Task: find the strain along [100] under uniaxial stress that gives Ta5NbC6 (C2/m) a volume per atom of 10.989 Å³, within 0.004 Å³. The answer comes from PET-OMAD-S calculations done in UPET. A run can be set up at -0.8, 0, +0.8 and +1.6 %, but not at any other setting.

Starting at 0 %, the calculation gives 10.959 Å³.
So far the result is too low. It is known that stretching a crystal usually gives it more volume. This points to +0.8 % as the next setting, which gives 10.987 Å³.
This is within the tolerance, and the search ends after two runs.